### Biaxial strain in the (001) plane needed for a given in-plane stress in BaSrZrSnO6 (F-43m)

The question here is at which biaxial strain in the (001) plane the in-plane stress of BaSrZrSnO6 (F-43m) reaches 6.8 GPa, within 0.7 GPa. It is answered with PET-MAD-S 1.6 calculations in UPET 0.3.1. For this question the available runs cover -2, -1, +1 and +2 % only.

Starting at -2 %, the calculation gives -7.9 GPa. So far the result is too low. It is known that more stretching needs more tensile stress, so -1 % is the natural next step, and it gives -3.8 GPa. By a linear estimate from the last two runs, the target should lie near +1.6 %. Using the closest available setting, +2 %, gives 6.4 GPa. This meets the target of 6.8 GPa within the tolerance, and the search is complete.

The runs described above are listed in the table below in the order in which they were made.

```
strain (%)  in-plane stress (GPa)
-2                           -7.9
-1                           -3.8
2                             6.4
```